This search seeks the pressure for which the minimum direct gap of CdSe (zinc blende) equals 0.479 eV within 0.006 eV. All runs are PBEsol+SOC calculations in Elk 10.4.9. The geometries used here come from an earlier relaxation with PBEsol. Only the settings 0, 1, 2, 3 and 4 GPa are available for calculation.

A first calculation at 0 GPa gives 0.355 eV. At the starting setting, which lies at one end of the range, the value came out too low. All remaining candidates lie on one side of this setting. Of these, 1 GPa was run next. Its result is 0.390 eV.

A linear estimate from the last two runs places the target near 3.5 GPa. The run at 4 GPa, the nearest available setting, gives 0.482 eV. The deviation from 0.479 eV is within the tolerance. In total, the search took three runs.